Among 13 crystals that contain selenium, one with a mean nearest-neighbour distance of 2.45 Å within 0.01 Å is sought. PET-MAD-S 1.6+D3(BJ) calculations in UPET, one candidate at a time.

The candidates with their known mean atomic mass:

\begin{tabular}{lrr}
\hline
candidate & structure & mean atomic mass (u) \\
\hline
WSeS & P-3m1 & 98.29 \\
WTeSe & C2/m & 130.14 \\
Cd2TeSe & R3m & 107.85 \\
Hf3Se2S4 & P3m1 & 91.29 \\
Al2GaInSe6 & Cm & 71.23 \\
Bi3SbTe3Se2S & Cm & 132.15 \\
Hf5Se4S6 & P-3m1 & 93.38 \\
Al2SeS & P3m1 & 41.25 \\
Hg2TeSe & R3m & 151.94 \\
In8Te2Se3S3 & Pm & 94.18 \\
SnSeS & P2/m & 76.58 \\
WSeS & Pm & 98.29 \\
GaIn3Se3S & P3m1 & 85.39 \\
\hline
\end{tabular}

The search is guided by earlier results for crystals that contain selenium: where the mean atomic mass is higher, the mean nearest-neighbour distance is mostly larger as well.

Candidate 1 is WTeSe, with a mean nearest-neighbour distance of 2.59 Å. The result is too high, which points to a lower mean atomic mass. The next candidate is therefore WSeS (P-3m1), with a mean atomic mass of 98.29 u, and it gives 2.45 Å. This crystal is the one looked for, and the search ends here.